Searching crystals that contain hafnium for a wanted maximum zone-centre phonon frequency without LO shift

Goal: a maximum zone-centre phonon frequency without LO shift of 293 cm⁻¹, within 20 cm⁻¹, among 12 crystals that contain hafnium. The maximum zone-centre phonon frequency without LO shift comes from MACE-MPA-0+D3(BJ) calculations in MACE, one candidate at a time. For each candidate, the table below lists the bulk modulus from earlier calculations.

```
candidate,bulk modulus (GPa)
HfGeO4 (P2_12_12),188.7
HfTeO4 (Cmmm),183.6
Li2HfTeO6 (R3),127.8
HfGe2SnO8 (I-4),208.0
Hf2SiGeO8 (I-4),233.5
Sr2ZrHfO6 (C2/m),159.3
HfTiPb2O6 (Fm-3m),178.5
Hf2Zn2GeO8 (C2/m),71.5
HfPtSe3S (Pm),46.0
HfGeO4 (Pmn2_1),205.0
ZrHf4Se10 (P-3m1),30.8
Ce3HfO8 (C2/m),197.4
```

For crystals that contain hafnium, those whose bulk modulus is higher have mostly had a maximum zone-centre phonon frequency without LO shift that is higher as well, according to earlier results. That guides which candidate comes next.

The first candidate is HfGe2SnO8, and its maximum zone-centre phonon frequency without LO shift comes out as 754 cm⁻¹. Since the value is too high, a lower bulk modulus is needed. HfPtSe3S has 46.0 GPa and gives 338 cm⁻¹. That is too high, so the next candidate should have a lower bulk modulus: ZrHf4Se10, with 30.8 GPa. It gives 231 cm⁻¹. Summary after three runs: the search found no crystal. With 293 cm⁻¹ as the target, the search rule and the results in hand place the wanted bulk modulus between 30.8 GPa and 46.0 GPa, and no remaining candidate has a value there. The closest result was 338 cm⁻¹, for HfPtSe3S.